The goal is a maximum zone-centre phonon frequency without LO shift of 335.29 cm⁻¹, within 7.00 cm⁻¹, among 14 crystals of the CsCl type. We calculate candidates one by one with PET-OMAD-S in UPET 0.3.1.

The following table gives the mean nearest-neighbour distance of the candidates, taken from earlier calculations.

| candidate | mean nearest-neighbour distance (Å) |
|---|---|
| AlRh | 2.57 |
| SrTl | 3.49 |
| ScPt | 2.82 |
| OsSi | 2.54 |
| YAu | 3.07 |
| HfCu | 2.77 |
| MgPd | 2.72 |
| MgTl | 3.13 |
| AlCo | 2.44 |
| NbMo | 2.77 |
| LuMg | 3.17 |
| CaTl | 3.31 |
| LaBe | 3.06 |
| TiCu | 2.63 |

The choice of candidates follows earlier results for crystals of the CsCl type, in which those with a larger mean nearest-neighbour distance mostly show a lower maximum zone-centre phonon frequency without LO shift.

We start with HfCu, which gives 144.04 cm⁻¹. Too low, so we pick AlCo, with a smaller mean nearest-neighbour distance of 2.44 Å, and get 335.52 cm⁻¹. This crystal matches the target of 335.29 cm⁻¹, and the search ends.